The aim of this search is to find the biaxial strain in the (0001) plane at which the mean nearest-neighbour distance of Zr3Mo3Si2 (R32) reaches 2.604 Å, within 0.001 Å. Each run is a PBEsol calculation in VASP. Only the settings -2, -1, 0, +1 and +2 % can be computed.

The first run, at +1 %, gives 2.611 Å. The next setting follows from the fact that stretching a crystal usually moves its atoms apart. Since the value so far is too high, the run is made at −1 %, and the result is 2.604 Å. This result is within the tolerance, so the search ends here.